The share of In replaced by Al at which GaInN2 (R-3m) reaches a target band gap

This entry records a search for the share of In replaced by Al that brings the band gap of GaInN2 (R-3m) to 1.134 eV, with a tolerance of 0.090 eV. Each run uses PBE in Quantum ESPRESSO. Results can only be obtained for 0, 33.3, 66.7 and 100 %.

The search begins at 100 %, which gives 2.137 eV. A value above the target from the first run, taken at an end of the range, leaves only one direction open. Next in that direction is 66.7 %, with a result of 1.120 eV. This lies within the tolerance, so the search ends here.